Calculations with PBE in VASP locate the share of S replaced by Te that brings the lattice parameter c of LaSO (Cmce) to 5.954 Å, within 0.020 Å. Results are available solely for 0, 25, 50, 75 and 100 %.

Initially, at 25 %, the value is 6.061 Å. As the value is too high and the trend unknown, a second run at 0 % yields 5.945 Å.

As this lies within the tolerance, no further runs are needed. The search took two runs. Interpolation between the runs places the exact value of 5.954 Å at about 1.9 %.